Screening crystals of four elements for a particular formation energy

The task is to find, among 10 crystals of four elements, one whose formation energy equals −0.8586 eV/atom to within 0.0900 eV/atom. Candidates are calculated one after another with r2SCAN, using the unnamed code.

The following table gives the mean nearest-neighbour distance for every candidate, taken from earlier calculations.

| candidate | mean nearest-neighbour distance (Å) |
|---|---|
| BaTiAl2O6 (P4/mmm) | 1.980 |
| MgBeGe2As4 (I-4) | 2.368 |
| SiGeSn2O8 (Cmm2) | 1.868 |
| PdPt3Te7Se (P1) | 2.691 |
| HfTa2Nb2C5 (Cm) | 2.233 |
| Cd2Si2AsP3 (C2) | 2.345 |
| K3NaSe2O8 (P-3m1) | 1.914 |
| Cs2AgSbCl6 (Fm-3m) | 2.886 |
| Li2TiWO6 (P4/m) | 1.984 |
| Zn2SnTe2Se (Cm) | 2.625 |

Among crystals of four elements, previous calculations indicate that a larger mean nearest-neighbour distance usually goes with a higher formation energy. This trend informs which candidate to examine next.

The first candidate is Cd2Si2AsP3, whose formation energy comes out as −0.2666 eV/atom.

The last result lies above the target, which points to a crystal with a smaller mean nearest-neighbour distance. HfTa2Nb2C5, at 2.233 Å, produces −0.8179 eV/atom.

This is the crystal the search was meant to find, and it took two runs to reach it.